The aim is to identify the biaxial strain in the (100) plane for which Cu3Au7 (C2) exhibits a strain normal to the plane of 3.49 % within 0.50 %. The calculations employ PBE as implemented in VASP 6.6.1. In the present work, only the settings -3, -1.5, +1.5 and +3 % were accessible to calculation.

The search starts at −3 % and returns 5.18 %. The value obtained so far is too high. Since a crystal that is stretched in a plane usually gets thinner across it, the next run used +1.5 %, which gave −2.25 %. From a linear estimate through the last two points, the target is expected near −2.0 %. We therefore run at −1.5 %, the closest available setting, and obtain 2.58 %. Although −3 % and −1.5 % are neighbouring settings whose results enclose the target of 3.49 %, both remain outside the tolerance. The search therefore ends without a match. The closest result, 2.58 %, belongs to −1.5 %, and interpolation suggests that the target would be reached at about −2.0 %.